# Locating the biaxial strain in the (001) plane at which PdPt2Te3 (Cmc2_1) reaches a target in-plane stress

PdPt2Te3 (Cmc2_1): the biaxial strain in the (001) plane is sought at which the in-plane stress equals 3.1 GPa within 0.3 GPa. Runs use PBE in Quantum ESPRESSO. Runs are available only at -2, -1, +1 and +2 %.

First run, at +1 %: 1.7 GPa. Current result: too low. Because more stretching needs more tensile stress, the search moves to +2 %. Result: 3.3 GPa. The result lies within tolerance. Total: two runs.